## Selecting from films with (11-20) faces by electron affinity

Among 15 films with (11-20) faces, which has an electron affinity of 3.703 eV, within 0.060 eV? To find out, we calculated the electron affinity of one candidate at a time with rSCAN in VASP 6.6.1. The crystal structures used here had been relaxed beforehand with PBE.

For each candidate, the band gap is already known from earlier calculations, as listed below.

| candidate | crystal structure | film | band gap (eV) |
|---|---|---|---|
| GaAgSbCl(11-20) | R3m | 8.7 Å | 1.696 |
| SrMg2N2(11-20) | P-3m1 | 5.5 Å | 0.392 |
| BiSb(11-20) | R3m | 11.2 Å | 0.248 |
| In2BiSb(11-20) | – | 7 Å, Bi at the surface | 0.367 |
| BeSe(11-20) | wurtzite | 11.0 Å | 3.582 |
| HgCdTe2(11-20) | R3m | 9.4 Å | 1.173 |
| Mg5Se2S3(11-20) | R3m | 6.2 Å | 3.359 |
| AlP(11-20) | wurtzite | 3.9 Å | 2.530 |
| MgZnO2(11-20) | R-3m | 9.1 Å | 1.538 |
| Al5As2P3(11-20) | R3m | 7.9 Å | 1.588 |
| In6BiSb3As2(11-20) | – | 7 Å, As at the surface | 0.526 |
| GaAl3N4(11-20) | P3m1 | 7.9 Å | 2.740 |
| AlGaPN(11-20) | P3m1 | 7.1 Å | 1.352 |
| BaPbSeS(11-20) | R3m | 9.0 Å | 2.204 |
| GaAlN2(11-20) | R3m | 6.3 Å | 2.300 |

Among films with (11-20) faces, a larger band gap mostly goes with a smaller electron affinity, according to earlier results. This guides which candidate to try next.

1. The first candidate is AlGaPN(11-20), whose electron affinity comes out as 4.321 eV.
2. Too high a value calls for a larger band gap. The next candidate is GaAlN2(11-20), at 2.300 eV, and it gives 3.739 eV.

This crystal therefore meets the requirement, and no further candidates need to be calculated.